# The biaxial strain in the (001) plane at which GeSnO2 (P4mm) reaches the wanted mean nearest-neighbour distance

The question was at which biaxial strain in the (001) plane the mean nearest-neighbour distance of GeSnO2 (P4mm) reaches 2.11 Å, to within 0.01 Å. I've tried to answer it with rVV10 calculations in the unnamed plane-wave code. I should mention that I'm limited to -4.5, -3, -1.5 and 0 %, and runs at any other setting aren't possible.

At 0 %, the starting point, the result was 2.16 Å. So far the value had come out too high. As stretching a crystal usually moves its atoms apart, the sensible next step was -3 %, and that run gave 2.13 Å.

Going by a straight line through the two most recent runs, the target should lie near -5.0 %. I used the nearest available setting, -4.5 %, which gave 2.11 Å. That falls within the tolerance, so no further runs were needed.